The question is: what share of Zr replaced by Sc brings the density of Zr6VTe2 (P-62m) to 5.095 g/cm³, to within 0.100 g/cm³? The calculations use PET-MAD-S 1.6 in UPET 0.3.1. Only the following settings can be used in a run: 0, 16.7, 66.7, 83.3 and 100 %.

Starting at 100 %, the calculation gives 4.697 g/cm³. The result of the first run, made at the edge of the range of settings, was below the target. This leaves settings on one side only. Of these, 66.7 % is run next, with the result 5.503 g/cm³. A linear estimate from the last two runs puts the target near 84 %. We use the closest available setting, 83.3 %. It gives 5.100 g/cm³. This lies within the tolerance around the target, and the search is complete after three runs.